## Search of crystals that contain aluminium for a wanted minimum direct gap

Which of these 8 crystals that contain aluminium has a minimum direct gap of 4.240 eV, give or take 0.200 eV? One candidate at a time, PBE+D4 calculations in CP2K answer that.

From earlier calculations, the mean nearest-neighbour distance of each candidate is already known:

| candidate | mean nearest-neighbour distance (Å) |
|---|---|
| Al2InAs3 (P3m1) | 2.4815 |
| AlGa4As3P2 (R3m) | 2.3952 |
| RbLaAl2As2 (Pm) | 2.7829 |
| Al2AsP (P3m1) | 2.3895 |
| Al2O3 (R-3c) | 1.8618 |
| Al2SbP (P3m1) | 2.4462 |
| AlPO4 (P6_3mc) | 1.5653 |
| Al5Ga3N8 (P-4) | 1.9002 |

For crystals that contain aluminium, earlier results suggest that a larger mean nearest-neighbour distance usually comes with a smaller minimum direct gap, so the choice follows that trend.

I began with Al2SbP and got a minimum direct gap of 0.262 eV. Since the result is below the target, I picked Al2O3, with a smaller mean nearest-neighbour distance of 1.8618 Å, and got 6.098 eV. Too high. Moving to a larger mean nearest-neighbour distance, the next candidate is Al2AsP at 2.3895 Å, giving 1.979 eV. That is too low, so a crystal with a smaller mean nearest-neighbour distance comes next: Al5Ga3N8, whose mean nearest-neighbour distance is 1.9002 Å. It gives 3.249 eV. After four runs, I have to report no hit. The guiding rule, together with what the runs gave, puts the mean nearest-neighbour distance of the wanted crystal between 1.8618 Å and 1.9002 Å, with 4.240 eV as the aim. No candidate left untried falls there. Nearest was Al5Ga3N8, with 3.249 eV.